Below, the share of Ir replaced by Pt is varied for AgIr (WC type) until its volume per atom lies within 0.03 Å³ of 16.02 Å³. The calculations were done in UPET with PET-OMat-S. Results can be looked up for the settings 0, 25, 50, 75 and 100 %, but not for any intermediate setting.

We start at 0 %, which gives 15.93 Å³.

The first run was made at an extreme setting, and the result was below the target. Only one side of the range is left to try. With 25 % the value is 16.04 Å³. The result lies within the tolerance, and no further runs are needed.